Here the task is to find, among 10 point defects in crystals that contain phosphorus, a crystal whose change in volume per atom is 0.4 %, with a tolerance of 0.1 %. Each candidate is calculated separately with PBE, running the unnamed code.

The table below lists the distance to the site's neighbours of every candidate, taken from earlier calculations.

```
candidate   crystal structure                                                               defect  mean distance to neighbours (Å)
SrHgPBr                  Pmm2                                           Si-doped, cell of 32 atoms                            2.376
RuP2                     Pnnm                                           Mn-doped, cell of 24 atoms                            2.328
Ti2AlPt2P                 R3m                                           Au-doped, cell of 24 atoms                            2.648
In4AsP3                 P-43m                                           Si-doped, cell of 32 atoms                            2.587
Al2In5AsP6               Imm2                                           Zn-doped, cell of 28 atoms                            2.433
Ga5As4P                   R3m                                           Fe-doped, cell of 30 atoms                            2.374
Ga6AsP5                    Cm                                           Si-doped, cell of 36 atoms                            2.388
Nb4PC2S                 P-6m2  B-doped, +2.4% biaxial strain in the (0001) plane, cell of 32 atoms                            2.289
AlTlAsP                   R3m                                           Cd-doped, cell of 32 atoms                            2.565
NaSnP                  Cmc2_1  Ge-doped, +1% biaxial strain in the (10-10) plane, cell of 24 atoms                            2.866
```

Within point defects in crystals that contain phosphorus, earlier results point to a trend: the distance to the site's neighbours and the change in volume per atom mostly increase together. I choose the next candidate with this in mind. My first choice is Ge-doped NaSnP, with a result of 0.8 %. The result is too high. The next candidate should have a smaller distance to the site's neighbours, so I take Si-doped In4AsP3, with 2.587 Å, and obtain 0.4 %. The result lies within the tolerance of the target, which makes this the crystal I wanted.